Question: which strain along [001] under uniaxial stress gives Zn2GaAgO4 (P2/m) a mean nearest-neighbour distance of 2.0410 Å, within 0.0007 Å? It is answered by runs with PET-OMat-S in UPET. The setting must be one of -1.2, 0, +1.2 and +2.4 %, as no other runs are possible.

At 0 %, the first run gives 2.0318 Å. So far the result is too low, and stretching a crystal usually moves its atoms apart. This points to +2.4 % as the next setting. It gives 2.0407 Å. Since this lies within the tolerance of the target value, no further runs are needed.